# Biaxial strain in the (001) plane needed for a chosen volume per atom in MgZn2CdTe4 (Cm)

Goal: find the biaxial strain in the (001) plane that gives MgZn2CdTe4 (Cm) a volume per atom of 31.10 Å³, to within 0.03 Å³. Each run is a PBE+D3(BJ) calculation in SIESTA. We can only run the calculations at 0, +0.75, +1.5 and +2.25 %.

The first run, at 0 %, gives 30.74 Å³.
The current value is too low, and stretching a crystal usually gives it more volume. We therefore try +0.75 % and get 30.92 Å³.
A linear estimate from the last two runs points to about +1.50 %. We run the nearest setting, +1.5 %, and get 31.09 Å³.
The result meets the tolerance. We stop here.